The question for Ge (diamond) is this: at which strain along [001] under uniaxial stress does its transverse strain come to −0.535 %, within 0.050 %? Calculations with r2SCAN in GPAW will tell us. Here the choice is limited: a run can be performed at -2, -1, +1 and +2 %, and at no other setting.

Starting at +1 %, we obtain −0.254 %. We know that a crystal that is stretched in one direction usually shrinks across it. With the current value too high, this points us toward +2 %, and the run there gives −0.502 %. The result therefore lies close enough to the target of −0.535 %, and we stop after two runs.